The task is to find, among 11 crystals that contain platinum, one with a bulk modulus of 129.7 GPa to within 3.0 GPa. I run MACE-MPA-0 in MACE 0.3.16 for one candidate after another.

From earlier calculations I already have the formation energy for every candidate:

| candidate | structure | formation energy (eV/atom) |
|---|---|---|
| Ni4Pt | C2/m | -0.028 |
| ZrPtGe | half-Heusler | -1.004 |
| Th2Al5Pt | Amm2 | -0.604 |
| Zr2Pt2SiGe3 | Pmm2 | -0.628 |
| Mn2PdPt | Pmmm | -0.317 |
| Lu2CoPtC2 | Pmmm | -0.470 |
| InPt2As | Pmn2_1 | -0.401 |
| Pt3Re | I4/mmm | -0.033 |
| Pt6SiGe3 | C2/m | -0.489 |
| Al3NiPt4 | P3m1 | -0.625 |
| FeNi9PdPt | P4mm | -0.036 |

I choose the next candidate using a trend seen earlier for crystals that contain platinum: where the formation energy is higher, the bulk modulus is mostly higher as well.

The search begins with Mn2PdPt. Its bulk modulus is 167.7 GPa. The result is above the target. Next is Pt6SiGe3, with a lower formation energy of -0.489 eV/atom, which gives 181.6 GPa. With Pt6SiGe3 the result went the wrong way, which shows that the formation energy is not the only factor. I carry on. With the result above the target, we chose Zr2Pt2SiGe3, which had a lower formation energy at -0.628 eV/atom, and got 129.8 GPa. That matches the target of 129.7 GPa within the tolerance, and I stop after three runs.